# Finding the share of Ru replaced by Co that gives AlRu (CsCl type) a chosen entropy at 298 K

Which share of Ru replaced by Co gives AlRu (CsCl type) an entropy at 298 K of 24.50 J/(K·mol of atoms), within 0.20 J/(K·mol of atoms)? We find out by calculation with PBEsol in VASP. Only the settings 0, 25, 50, 75 and 100 % are open to us.

The search starts at 50 %, which gives 23.32 J/(K·mol of atoms). Too low so far. We cannot yet tell which way to move. The second run, at 75 %, yields 21.93 J/(K·mol of atoms). Draw a straight line through the last two results. It meets the target near 29 %. We run the nearest setting, 25 %, and get 24.44 J/(K·mol of atoms). The result is close enough to 24.50 J/(K·mol of atoms). The search is complete after three runs.